Task: among 12 crystals that contain nitrogen, find one whose band gap is 2.46 eV, within 0.10 eV. The band gap comes from AM05 calculations in VASP, done one at a time. The crystal structures were relaxed beforehand with r2SCAN. The candidates and their known mean atomic masses are as follows.

| candidate | mean atomic mass (u) |
|---|---|
| Hf3InN4 (Pm-3m) | 88.29 |
| HfInN2 (P4/mmm) | 80.33 |
| GaAlN2 (Cm) | 31.18 |
| Al2Ga4P3N3 (C222) | 38.98 |
| Hf2WMoN4 (C2/m) | 86.60 |
| Ge3Sn3N8 (C2) | 49.01 |
| Ti3V2N5 (R-3m) | 31.55 |
| Zr3HfC3N (R3m) | 62.78 |
| BeAl2SiN4 (I-42m) | 18.39 |
| ZnAlNO (Pmc2_1) | 30.59 |
| Ge2N2O (Cmc2_1) | 37.85 |
| HfN (rock salt) | 96.25 |

Earlier results for crystals that contain nitrogen show that those with a higher mean atomic mass mostly have a smaller band gap. This guides the choice of the next candidate. For a start, Al2Ga4P3N3 is taken. Its band gap is 1.00 eV. That is too low, so the next candidate has a lower mean atomic mass: BeAl2SiN4, with 18.39 u. It gives 3.30 eV. A straight line through the last two results reaches the target at a mean atomic mass near 25.91 u. Next is ZnAlNO, closest at 30.59 u, which gives 2.03 eV. Given the rule of the search and the results of three runs, the wanted mean atomic mass should be between 18.39 u and 30.59 u. No candidate that has not yet been tried has a value in that span, so the search ends without a match. The best result was 2.03 eV, for ZnAlNO.